Finding a crystal with a target effective electron mass among crystals with the wurtzite structure

Using FLEUR with PBEsol, we calculate the effective electron mass of 10 crystals with the wurtzite structure one by one until one comes to 0.415 mₑ, within 0.010 mₑ. All crystals entered the calculations in structures previously relaxed with PBE. Known values of the band gap, from earlier calculations, are as follows:

| candidate | band gap (eV) |
|---|---|
| AlN | 3.98 |
| GaN | 1.67 |
| BN | 4.99 |
| CdSe | 0.42 |
| BP | 0.91 |
| MgTe | 2.26 |
| GaP | 1.20 |
| CdTe | 0.51 |
| ZnSe | 1.06 |
| AlP | 1.85 |

The choice is guided by earlier results for crystals with the wurtzite structure: where the band gap is larger, the effective electron mass is mostly larger as well.

The first candidate is CdSe, and its effective electron mass comes out as 0.045 mₑ. The result falls short of the target. We move to a larger band gap and take BN (4.99 eV), which yields 0.412 mₑ. With 0.412 mₑ, BN reaches the target of 0.415 mₑ after two runs.